Solution sheet: strain along [11-20] under uniaxial stress and the transverse strain of AlGaIn2O6 (R3)

Goal: the strain along [11-20] under uniaxial stress where AlGaIn2O6 (R3)'s transverse strain comes to 0.996 %, within 0.100 %. Calculations are done with MACE-MPA-0+D3(BJ) in MACE. The available settings are -3, -1.5, +1.5 and +3 %, and no others.

The first run is at +3 %. It gives -0.898 %. The current value is too low. Physics tells us that a crystal that is stretched in one direction usually shrinks across it. This points to -1.5 %, which gives 0.503 %.

From the last two runs, a straight line puts the target at about -3.1 %. The nearest setting is -3 %. There we get 1.048 %. This is within the tolerance of the target value. We stop here after three runs.